Finding the strain along [110] under uniaxial stress that gives ZnS (zinc blende) the wanted minimum direct gap

Using VASP 6.6.1 with HSE06, I searched for the strain along [110] under uniaxial stress at which the minimum direct gap of ZnS (zinc blende) comes to 3.25 eV, within 0.01 eV. All structures come from an earlier relaxation with r2SCAN. Calculations were possible at 0, +1, +2 and +3 %, and at no other settings.

Starting at +2 % gives 3.30 eV. That's too high, and one run doesn't show which way to go, so the next is at 0 %. It gives 3.40 eV.

A straight line through the last two runs reaches the target at about +3.0 %. The nearest available setting is +3 %, which gives 3.25 eV. That meets the target of 3.25 eV within the tolerance. The search is finished.

Here are all the runs described above, in the order they were made.

```
strain (%)  minimum direct gap (eV)
2                              3.30
0                              3.40
3                              3.25
```